Which of 11 crystals that contain sulfur has a minimum direct gap of 1.40 eV, within 0.10 eV? Candidates are calculated one at a time with HSE06 using VASP. Geometries were taken from a PBEsol relaxation done beforehand. The mean atomic masses of all candidates are known in advance. They are shown below.

<table>
<tr><th>candidate</th><th>structure</th><th>mean atomic mass (u)</th></tr>
<tr><td>HgPbSeS</td><td>Pmm2</td><td>130</td></tr>
<tr><td>Zn3BeSeS3</td><td>R3m</td><td>48</td></tr>
<tr><td>GeSn2Te2S</td><td>P3m1</td><td>100</td></tr>
<tr><td>CdCu2SnS4</td><td>I-42m</td><td>61</td></tr>
<tr><td>ZnHgS2</td><td>P3m1</td><td>83</td></tr>
<tr><td>Cd3HgSeS3</td><td>P3m1</td><td>89</td></tr>
<tr><td>Ca2SeS</td><td>P-6m2</td><td>48</td></tr>
<tr><td>RbNbS3</td><td>Amm2</td><td>55</td></tr>
<tr><td>Zn3Hg2SeS4</td><td>Imm2</td><td>80</td></tr>
<tr><td>CaSO4</td><td>F-43m</td><td>23</td></tr>
<tr><td>Ti2SN2</td><td>Cmc2_1</td><td>31</td></tr>
</table>

The choice of candidate relies on earlier results for crystals that contain sulfur. In those results, the minimum direct gap is mostly smaller where the mean atomic mass is higher. The first candidate is ZnHgS2. Its minimum direct gap comes out as 1.52 eV. The value exceeds the target. The search moves to a higher mean atomic mass. GeSn2Te2S has 100 u and gives 0.32 eV. From a straight line through the last two results, the mean atomic mass should be about 85 u. Cd3HgSeS3, with 89 u, is the nearest one left. It gives 1.34 eV. This matches the target of 1.40 eV within the tolerance. The search ends with this crystal.